**Sr2TiO4 (I4/mmm): the pressure required for a given density**

The question was at which pressure the density of Sr2TiO4 (I4/mmm) reaches 5.077 g/cm³, within 0.010 g/cm³. It was answered by calculations with WC in SIESTA. Only 0, 2, 4, 6 and 8 GPa are available as settings for these runs.

A value of 5.050 g/cm³ was obtained from the first run, at 0 GPa. So far the value is too low. The next setting, 4 GPa, was picked on the side indicated by the fact that pressure raises the density, and it gave 5.189 g/cm³. Between 0 GPa and 4 GPa the target is passed, so the next run was placed at 2 GPa, which gave 5.121 g/cm³. The target of 5.077 g/cm³ could not be met within the tolerance. It falls between the results for 0 GPa and 2 GPa, two neighbouring settings, and of these 0 GPa is closer, with 5.050 g/cm³. Interpolating linearly between the two results places the target at about 0.8 GPa.